### Finding the biaxial strain in the (010) plane at which Ta5NbN6 (Cm) has the wanted mean nearest-neighbour distance

We want to find the biaxial strain in the (010) plane at which the mean nearest-neighbour distance of Ta5NbN6 (Cm) comes to 2.104 Å, to within 0.001 Å, using PBE calculations in VASP 6.6.1. The available settings are -0.5, 0, +0.5 and +1 %, and any answer must come from this list.

The search begins at 0 %, with a result of 2.092 Å. Our current value was too low. Physics helps here: stretching a crystal usually moves its atoms apart. That fixes the side of the next setting, +0.5 %, and the run there gave 2.098 Å.

From a linear estimate through the last two points, the target lies near +1.00 %. We ran the closest available setting, +1 %, and obtained 2.104 Å. This result is inside the tolerance, so the search is complete.

For reference, all of these runs are collected in the following table in the order they were carried out.

```
strain (%)  mean nearest-neighbour distance (Å)
0                                         2.092
0.5                                       2.098
1                                         2.104
```